Adjusting pressure to reach a target density in ScSb (rock salt)

The aim is to find the pressure that brings the density of ScSb (rock salt) to 5.99 g/cm³, within a tolerance of 0.02 g/cm³. The calculations are carried out with LDA in GPAW. Only the settings 0, 1.5, 3 and 4.5 GPa were available for the calculations.

A first calculation was made at 3 GPa. It gave 6.09 g/cm³. It is known that pressure raises the density. As the present value is too high, the search moved to 0 GPa, which gave 5.87 g/cm³. A straight line through the last two runs reaches the target at about 1.6 GPa. The nearest available setting, 1.5 GPa, gave 5.98 g/cm³. This result falls within the accepted tolerance around the target of 5.99 g/cm³. No further setting was tested.